This study identifies, by calculation, the strain along [11-20] under uniaxial stress required for the uniaxial stress of Li2MgPbP2O8 (P-3) to equal 2.10 GPa within 0.20 GPa. All runs use PBE as implemented in Quantum ESPRESSO. The search is restricted to the discrete settings -1.6, -0.8, +0.8 and +1.6 %.

At +0.8 %, the first run returns 1.02 GPa.

The result to date is too low. It is established that more stretching needs more tensile stress, so the search continues with +1.6 %, for which a value of 1.97 GPa is obtained.

As this matches 2.10 GPa within the tolerance, the procedure is complete after two runs.